This section describes a search: at which strain along [0001] under uniaxial stress does the volume per atom of GaInBP3 (P3m1) come to 18.54 Å³, within 0.01 Å³? The calculations were done with PBEsol, using ABINIT 10.8.3. We can run the calculation at -3, -2, -1 and 0 %, and at no other setting.

At 0 %, the first calculation gives 18.80 Å³. The result so far is too high, and stretching a crystal usually gives it more volume. On that basis the search continues with -2 %, which returns 18.62 Å³. From the last two runs, a linear estimate gives about -2.9 %. At -3 %, the nearest available setting, the result is 18.54 Å³. This is within the tolerance, so the search ends here.